The task is to find which of 12 crystals that contain tantalum has a volume per atom of 16.08 Å³, within 0.20 Å³. We shall calculate the volume per atom with EAM in LAMMPS 22 Jul 2025, taking one candidate after another.

For every candidate we already know the mean atomic mass, as shown in the following table.

```
candidate	structure	mean atomic mass (u)
ZrTiTa12	R-3	165.04
TaMo	I4_1/amd	138.45
TaW7	P2/m	183.48
Ta2Ni5Pd5	Pmmm	98.96
TaW	Cmm2	182.39
TaCo3	R-3m	89.44
TaMo4	Fmmm	112.95
Ta5W3	Im-3m	182.03
Ta2Co	antifluorite	140.28
TaCoCu	Cmcm	101.14
TaAlCu	Amm2	90.49
TaFe2	cubic Laves	97.55
```

A helpful pattern from earlier results on crystals that contain tantalum is that a higher mean atomic mass usually comes with a larger volume per atom. We follow it when choosing.

1. The first candidate is Ta2Co. Its volume per atom comes out as 16.94 Å³.
2. We are above the target, so we go to TaMo4, whose mean atomic mass is lower at 112.95 u. This gives 16.01 Å³.

This lies within the tolerance, so we have found our crystal after two runs.